The following question is considered: at which strain along [001] under uniaxial stress is a band gap of 8.154 eV obtained for Si2GeO6 (C222), within 0.004 eV? It is answered by calculations with GLLB-SC in GPAW. The geometries had been obtained in advance by relaxation with r2SCAN. The settings open to calculation are restricted to -1, -0.5, 0, +0.5 and +1 %.

The search is begun at +1 %, where 8.127 eV is obtained.

The first run was made at the outermost setting available, and the value it gave lies below the target. Only settings on one side therefore remain, and the next run is made at 0 %, which gives 8.175 eV.

A straight line through the last two runs reaches the target at about +0.44 %. The nearest available setting is +0.5 %, which gives 8.152 eV.

With this result the target of 8.154 eV is reached within the tolerance, and the search is ended.